At what pressure does the lattice parameter b of TaCoRhRu (Pmmm) reach 3.799 Å, within 0.002 Å? We answer this with PBE calculations in SIESTA 5.4.2. We can carry out calculations at 0, 2.5, 5 and 7.5 GPa, and at no other settings.

Starting at 0 GPa, we obtain 3.829 Å. The current value is too high. As pressure usually shortens the lattice parameters, 5 GPa is the sensible next step, and it gives 3.800 Å. That meets the tolerance, and the search finishes after two runs.